Screening crystals that contain chromium for a target density

This search goes through 8 crystals that contain chromium one at a time, calculating the density with r2SCAN+rVV10 in the unnamed plane-wave code, until one reaches 5.292 g/cm³ within 0.200 g/cm³.

The mean atomic mass of every candidate is already known and is listed below.

| candidate | structure | mean atomic mass (u) |
|---|---|---|
| TaCrN | P4/nmm | 82 |
| CrB2 | P6_3/mmc | 25 |
| Cr3Rh5 | Amm2 | 84 |
| Ti2CrSe2S4 | P3m1 | 48 |
| TaCrO4 | I4_1md | 49 |
| CrB4 | Immm | 19 |
| CrW2MoO12 | Cm | 44 |
| Cr2CdS4 | spinel | 49 |

For crystals that contain chromium, earlier data show a higher density mostly accompanying a higher mean atomic mass. That trend informs which candidate comes next. A first run on CrB4 returns a density of 4.310 g/cm³. Too low. Moving to a higher mean atomic mass, we try CrB2 (25 u), which gives 5.285 g/cm³. That matches the target of 5.292 g/cm³. Search closed after two runs.